We search for the biaxial strain in the (0001) plane that brings the effective hole mass of GaSe (R3m) to 0.287 mₑ, with a tolerance of 0.004 mₑ. Each run uses r2SCAN+D3(BJ) in GPAW 26.7.0. The calculations can be set up for the following settings and no others: -2, -1, 0, +1 and +2 %.

A first run at 0 % returns 0.309 mₑ. This is too high, and one run does not show which way to go. A second run at -1 % gives 0.329 mₑ. The last two runs define a line that meets the target near +1.1 %. Running at +1 %, the nearest setting, gives 0.286 mₑ. This falls within the tolerance. The search is complete after three runs.